**A crystal with a given longitudinal speed of sound among crystals that contain zinc**

Which of 14 crystals that contain zinc has a longitudinal speed of sound of 3.8 km/s, within 0.1 km/s? The longitudinal speed of sound is calculated with PET-OMat-S in UPET 0.3.1, one candidate at a time. Known volumes per atom of the candidates, from earlier calculations:

| candidate | structure | volume per atom (Å³) |
|---|---|---|
| NbZn2Ni9 | P4/mmm | 11.697 |
| Zn2NiCu | Pmmm | 12.467 |
| ZnNiCuPt | Pmm2 | 13.017 |
| Zn2Hg6Te6SeS | R3m | 32.862 |
| Zn3CdHgTe5 | Cm | 32.184 |
| Zn2Cd9HgS12 | Cm | 25.156 |
| MgZn3Cd3Se7 | R3m | 26.732 |
| MgZnCd2Se4 | P1 | 27.511 |
| ZnCdHg4S6 | Cm | 25.575 |
| Zn2CdHgS4 | P1 | 23.192 |
| Zn6Se5S | P31m | 23.037 |
| Zn2Cd2Te3Se | P3m1 | 31.380 |
| ZnCdW2O8 | P2 | 12.437 |
| Zn3Ga3SbAs2S3 | Cm | 23.157 |

Among crystals that contain zinc, a larger volume per atom has mostly gone with a lower longitudinal speed of sound in earlier results, and the choice follows this. First: ZnCdW2O8, giving 4.8 km/s. To come down, the search turns to a larger volume per atom: Zn3Ga3SbAs2S3 (volume per atom 23.157 Å³) yields 4.7 km/s. The result is too high. Zn3CdHgTe5, with the larger volume per atom of 32.184 Å³, follows and gives 3.3 km/s. By a straight line through the last two results, the target lies at a volume per atom of about 28.960 Å³, so MgZnCd2Se4 (27.511 Å³) is next: 3.9 km/s. The result meets 3.8 km/s within the tolerance, and this crystal is the one looked for.